Finding a crystal with a set density among crystals that contain arsenic

Which of 13 crystals that contain arsenic has a density of 4.3 g/cm³, within 0.1 g/cm³? The density is calculated with PBE+D3 in SIESTA, one candidate at a time.

The mean atomic mass of each candidate, known beforehand, is listed below.

| candidate | mean atomic mass (u) |
|---|---|
| Ge3Sn3As8 (R3) | 84 |
| Al2GaInSbAs5 (Cm) | 73 |
| GaInAs2 (P3m1) | 84 |
| Al5As3P2 (R3m) | 42 |
| AsI3 (R-3) | 114 |
| Ga3SbAsP (Imm2) | 73 |
| GaAlAs2 (P3m1) | 62 |
| As2IBrO2 (P4mm) | 65 |
| Ga3AlAs4 (P3m1) | 67 |
| CaAs2O6 (P-31m) | 32 |
| Li4AsH (I4_1/a) | 17 |
| AlGa5As6 (Cm) | 69 |
| GaInAs2 (P-4m2) | 84 |

Guide for the choice: in earlier results for crystals that contain arsenic, the density was mostly higher where the mean atomic mass was higher.

The calculation for Ga3AlAs4, the first candidate, yields 4.7 g/cm³. Above the target. Next is As2IBrO2, whose mean atomic mass is lower at 65 u, with a result of 5.5 g/cm³. As2IBrO2 gives a result further from the target than its mean atomic mass would suggest. The mean atomic mass is not all that counts, and the search goes on. Since that is too high, CaAs2O6, with a lower mean atomic mass of 32 u, is next. Result: 4.4 g/cm³. This crystal matches the target value 4.3 g/cm³, so the search stops after three runs.